We look for the share of Zr replaced by Pt that gives ZrSe2 (CdI2 type) a lattice parameter c of 5.33 Å, within 0.06 Å, using PBE+D3(BJ) calculations in GPAW. Runs can only be set up at the following settings: 0, 25, 50, 75 and 100 %.

We start at 0 % and obtain 6.01 Å.

Since the starting setting was an extreme one and its result came out too high, the search can only move in one direction. Trying 25 % gives 5.97 Å.

Right direction, but not far enough yet. A run at 75 % gives 5.36 Å.

That is close enough to 5.33 Å to lie within the tolerance, so the search stops after three runs.